For NbAlO4 (C2/m), we look for the strain along [100] under uniaxial stress that brings the transverse strain to -0.52 %, to within 0.07 %, using LAK calculations in VASP 6.6.1. The available settings are limited to -2.4, -1.2, +1.2 and +2.4 %.

Run one is at +1.2 % and comes out at -0.34 %.

The value so far is too high. Since a crystal that is stretched in one direction usually shrinks across it, the next run uses +2.4 %, which gives -0.68 %. This one has no exact answer. +1.2 % and +2.4 % sit next to each other and their results enclose -0.52 %, but both are outside the tolerance. +2.4 % gives the closest value, -0.68 %. Drawing a straight line between the two results, the target would be reached at around +1.8 %.